# Screening films that contain scandium for a chosen ionisation energy

In this exercise, the ionisation energy of 8 films that contain scandium is calculated candidate by candidate with PBE in VASP, until one is found at 3.93 eV within 0.07 eV. The band gap of each candidate is known from earlier calculations and is listed in the following table.

```
candidate,crystal structure,film,band gap (eV)
Sc2GeTe2Se2(010),Imm2,8.7 Å,0.68
Sc2AlIn2N5(010),Imm2,6.8 Å,1.17
ScCuS2(11-20),P3m1,7.5 Å,1.45
KScBr4(010),Cmmm,10.6 Å,2.54
La2ScAlO6(11-20),R-3,5.6 Å,3.66
Sc2AlN3(10-10),P-3m1,13.4 Å,0.88
ScH2Cl(11-20),P6/mmm,5.4 Å,0.58
Sc5AlN6(100),C2/m,9.4 Å,0.65
```

Earlier results for films that contain scandium show that those with a larger band gap mostly have a higher ionisation energy as well. This guides the choice of the next candidate. The first candidate is Sc2AlIn2N5(010). Its ionisation energy comes out as 4.09 eV. As the result is too high, we proceed to Sc2AlN3(10-10), whose band gap of 0.88 eV is smaller. The calculation gives 3.91 eV. This crystal is therefore the one sought, and the search ends here.